Problem: among 8 point defects in crystals that contain mercury, find one with a defect formation energy within 0.04 eV of 1.00 eV. Method: SevenNet-0+D3(BJ), in SevenNet 0.13.0, calculating one candidate after another.

Earlier calculations give the maximum shift of a host atom of each candidate, listed in the table below.

```
candidate     crystal structure                                                defect  max. shift of a host atom (Å)
Mg4Hg2Te3Se3               P3m1     Te-on-Se antisite (site 1 of 3), cell of 48 atoms                           0.22
Hg2SO4                     P2/c             O vacancy (site 1 of 2), cell of 27 atoms                           1.10
AlInHgTe4                   I-4                   Al-on-In antisite, cell of 35 atoms                           0.17
Cd3Hg2Se2S3                 R3m    Hg-on-Se antisite (next to 4 Hg), cell of 40 atoms                           0.30
CdHgTeS                     R3m                          Hg vacancy, cell of 27 atoms                           0.70
Zn3CdHg3Te7                 R3m            Te vacancy (site 2 of 7), cell of 41 atoms                           1.22
Cd3Hg3TeSe5                P3m1                     Se interstitial, cell of 37 atoms                           1.08
MgHgSe2                    P3m1  Se vacancy (next to 3 Hg and 1 Mg), cell of 35 atoms                           1.27
```

We can be guided by a trend seen before in point defects in crystals that contain mercury: those with a larger maximum shift of a host atom mostly have a higher defect formation energy.

For the first candidate, the Te-on-Se antisite in Mg4Hg2Te3Se3, we obtain a defect formation energy of 0.43 eV. This is too low, so we turn to a crystal with a larger maximum shift of a host atom: the Hg vacancy in CdHgTeS, with 0.70 Å. It gives 1.00 eV. This is the crystal we were looking for, so the search ends after two runs.